Which of 9 crystals of space group C2/m that contain oxygen has a minimum direct gap of 2.10 eV, within 0.09 eV? We calculated the minimum direct gap with HSEsol in the unnamed plane-wave code, one candidate at a time. The crystal structures had been relaxed beforehand with r2SCAN.

Below, the candidates are listed with their known mean atomic mass.

\begin{tabular}{lr}
\hline
candidate & mean atomic mass (u) \\
\hline
CdSn2O3 & 66 \\
ZrHfSi2O8 & 38 \\
MgZn4O5 & 37 \\
ZrHfGe2O8 & 45 \\
GaInAg2O4 & 58 \\
MgZnO2 & 30 \\
GaInAu2O4 & 80 \\
Li2GaInO4 & 33 \\
GaInCu2O4 & 47 \\
\hline
\end{tabular}

For crystals of space group C2/m that contain oxygen, earlier results show that the minimum direct gap is mostly smaller where the mean atomic mass is higher. The search made use of this.

1. For MgZn4O5, the first candidate, the minimum direct gap is 3.53 eV.
2. The result exceeds the target. GaInAg2O4, with its higher mean atomic mass of 58 u, gives 2.15 eV.

This is the crystal that was sought.